Using PBE+D3 in Quantum ESPRESSO 7.5, we look for the pressure at which the band gap of In2SeS (R3m) equals 0.793 eV to within 0.010 eV. The crystal structures had been relaxed with PBE+D3(BJ) before these calculations. Keep in mind that calculations are available only at 0, 2, 4 and 6 GPa, so the answer has to be one of these settings.

A first run at 0 GPa gives 0.494 eV. A value that is too low at an extreme setting leaves only one direction open. Accordingly, 2 GPa was examined next, and it gave 0.547 eV. We moved in the right direction but fell short, so the next run is at 4 GPa, further on. It gives 0.668 eV. A straight line through the last two runs reaches the target at about 6.1 GPa. The nearest available setting is 6 GPa, which gives 0.788 eV. This is within the tolerance, so the search stops here.